For Hf3TiS8 (single layer), the aim is an ionisation energy of 6.10 eV, within 0.02 eV, and the biaxial strain in its plane needed for it is sought through calculations with PBEsol in GPAW 26.7.0. Runs could be performed at -2, -1, 0, +1 and +2 % and at no other settings.

Starting at 0 %, the value obtained is 6.15 eV. The value exceeds the target, and with only one run the direction is unknown. A second run at +1 % gives 6.24 eV. Drawing a straight line through the last two results puts the target near -0.6 %, so the next run is at -1 %, the closest setting available. It gives 6.06 eV. Although the results for -1 % and 0 % enclose the target of 6.10 eV, neither lies within the tolerance, and no setting between them is available. The nearer one, -1 %, gives 6.06 eV. Interpolating linearly suggests a setting of about -0.6 %.